Here we ask which of 12 crystals that contain lanthanum comes within 0.100 eV/atom of a formation energy of −0.488 eV/atom. Calculations with PBEsol in Quantum ESPRESSO are run for one candidate after another. Here are the values of volume per atom for the candidates, known from earlier calculations.

| candidate | structure | volume per atom (Å³) |
|---|---|---|
| LaYTa2O8 | C2 | 12.8 |
| La2Zn6Ge2Sn | Amm2 | 19.5 |
| LiLaTi2O6 | P4/mmm | 11.5 |
| LaRu3Si2 | P6/mmm | 16.3 |
| La2ZrZnO6 | Fm-3m | 13.0 |
| LaYAl2O6 | P4/mmm | 10.4 |
| LaGaCd | P-6m2 | 24.3 |
| La2CrO6 | I-42m | 15.5 |
| KLaTa2O6 | P4/mmm | 12.9 |
| La2Nb2O9 | C2/m | 14.6 |
| NaLaHf2O6 | P4/mmm | 13.5 |
| La2B4BrClO8 | P1 | 13.6 |

Earlier results for crystals that contain lanthanum show that those with a larger volume per atom mostly have a higher formation energy as well. We use this to guide the choice among the candidates.

1. First up is LaYTa2O8. Its formation energy is −3.319 eV/atom.
2. The value lies below the target, so we turn to LaGaCd, whose volume per atom of 24.3 Å³ is larger. It comes out at −0.492 eV/atom.

With that, this crystal meets the target of −0.488 eV/atom, and no further candidates need checking.